## Matching a wanted defect formation energy among point defects in crystals that contain gallium

We look among 12 point defects in crystals that contain gallium for a defect formation energy of 2.725 eV, within 0.100 eV. The defect formation energy is computed for a single candidate at a time, using PET-MAD-S 1.6 in UPET 0.3.1.

The maximum shift of a host atom of every candidate is already known from earlier calculations. Here they are.

```json
[
  {"candidate": "Be2AlGaIr4", "crystal structure": "R-3m", "defect": "Be-on-Ga antisite, cell of 32 atoms", "max. shift of a host atom (Å)": 0.057},
  {"candidate": "AlGa3Bi2As2", "crystal structure": "P3m1", "defect": "Al-on-Ga antisite (site 2 of 3), cell of 32 atoms", "max. shift of a host atom (Å)": 0.015},
  {"candidate": "ZnAlGaSe4", "crystal structure": "I-4", "defect": "Ga-on-Al antisite, cell of 35 atoms", "max. shift of a host atom (Å)": 0.028},
  {"candidate": "Al2Ga4Sb3P3", "crystal structure": "P-4m2", "defect": "Ga vacancy (site 1 of 2), cell of 23 atoms", "max. shift of a host atom (Å)": 0.823},
  {"candidate": "GaIn4As5", "crystal structure": "R3m", "defect": "In vacancy (site 1 of 4), cell of 29 atoms", "max. shift of a host atom (Å)": 0.306},
  {"candidate": "Ga2Au", "crystal structure": "antifluorite", "defect": "H interstitial, cell of 25 atoms", "max. shift of a host atom (Å)": 0.282},
  {"candidate": "GaRu3", "crystal structure": "P6_3/mmc", "defect": "Ga-on-Ru antisite, cell of 24 atoms", "max. shift of a host atom (Å)": 0.121},
  {"candidate": "Ga2InAs2P", "crystal structure": "Imm2", "defect": "As-on-P antisite, cell of 30 atoms", "max. shift of a host atom (Å)": 0.062},
  {"candidate": "GaPt6Sn", "crystal structure": "P4/mmm", "defect": "Sn vacancy, cell of 31 atoms", "max. shift of a host atom (Å)": 0.066},
  {"candidate": "AlGaCu", "crystal structure": "half-Heusler", "defect": "Cu-on-Ga antisite, cell of 24 atoms", "max. shift of a host atom (Å)": 0.088},
  {"candidate": "Ga3Sb2P", "crystal structure": "P3m1", "defect": "P vacancy, cell of 23 atoms", "max. shift of a host atom (Å)": 2.299},
  {"candidate": "Ga2InAs3", "crystal structure": "P3m1", "defect": "In interstitial, cell of 25 atoms", "max. shift of a host atom (Å)": 2.384}
]
```

For point defects in crystals that contain gallium, earlier results point one way. When the maximum shift of a host atom is larger, the defect formation energy is mostly higher too. That helps decide which candidate to try. The search begins with the Ga-on-Al antisite in ZnAlGaSe4. The calculation gives 0.768 eV. Too low. The Ga vacancy in Al2Ga4Sb3P3 has a larger maximum shift of a host atom, namely 0.823 Å, so it comes next. It gives 2.727 eV. That is close enough to 2.725 eV. The search among the crystals ends here.